### Searching among films with (110) faces for a crystal with a chosen maximum atomic spin moment

This search looks among 10 films with (110) faces for a maximum atomic spin moment of 1.899 μB within 0.100 μB. Each candidate is calculated in turn with PBE in SIESTA 5.4.2. Relaxation of the structures had been done with PBEsol before this step.

Each candidate's density of states near the Fermi level, taken from earlier calculations, appears in the following table.

| candidate | crystal structure | film | DOS within 0.2 eV of the Fermi level (states/eV per atom) |
|---|---|---|---|
| Fe3Pd(110) | Fm-3m | 8.3 Å | 0.895 |
| Mn2AuIr(110) | P4/mmm | 4.0 Å | 0.847 |
| MnGa(110) | P4/mmm | 7.6 Å | 0.797 |
| Co3Pd(110) | Pmmm | 6.2 Å | 1.117 |
| Fe3Ni2(110) | C2/m | 11.2 Å | 0.919 |
| Fe2Co3Ni(110) | Pmm2 | 8.1 Å | 1.081 |
| FeCo2Pt(110) | Pmmm | 6.3 Å | 1.093 |
| InNi6Pd(110) | – | 8 Å, In at the surface | 1.508 |
| NiAg(110) | CsCl type | 8.5 Å | 1.396 |
| Mn2CoNi(110) | P4/mmm | 6.1 Å | 1.075 |

Guiding the choice is a rule from earlier results for films with (110) faces: as density of states near the Fermi level rises, maximum atomic spin moment mostly falls. The first candidate is Mn2CoNi(110), with a maximum atomic spin moment of 3.548 μB. Since the result is too high, NiAg(110) is chosen next for its higher density of states near the Fermi level of 1.396 states/eV per atom, and it gives 0.479 μB. Since the result is too low, Co3Pd(110) is chosen next for its lower density of states near the Fermi level of 1.117 states/eV per atom, and it gives 1.853 μB. With this result the crystal that was looked for has been found.